**Elastic constant C33 among crystals of space group R3m**

The search looked for an elastic constant C33 of 65.96 GPa, within 7.00 GPa, among 14 crystals of space group R3m. Each candidate was calculated in turn in SIESTA at the PBEsol level. Below, each candidate is listed with its mean nearest-neighbour distance, taken from earlier calculations.

```
candidate,mean nearest-neighbour distance (Å)
LiHO,1.3097
MgHgTeSe,2.6885
NaScTeS,2.7551
SnTe,3.1606
MgCd3SeS3,2.4935
CoPdSeO,2.0594
InCuTeS,2.4342
Al2SbAs,2.5264
Li2AlGaGe2,2.5840
GaInBiSb,2.7719
ZnAlAsS,2.3715
ScCdPS,2.4780
MgGeSeS,2.6937
Al2PN,2.0378
```

Among crystals of space group R3m, a larger mean nearest-neighbour distance had mostly gone with a lower elastic constant C33 in earlier results. The choice was guided by this. Li2AlGaGe2 was calculated first. Its elastic constant C33 was 132.61 GPa. Since the value exceeded the target, the next candidate was GaInBiSb, with a larger mean nearest-neighbour distance of 2.7719 Å. Its result was 77.98 GPa. To bring the value down, SnTe was calculated next, its mean nearest-neighbour distance being 3.1606 Å and thus larger. The result was 70.41 GPa. The search ended here, since this was the crystal that had been sought.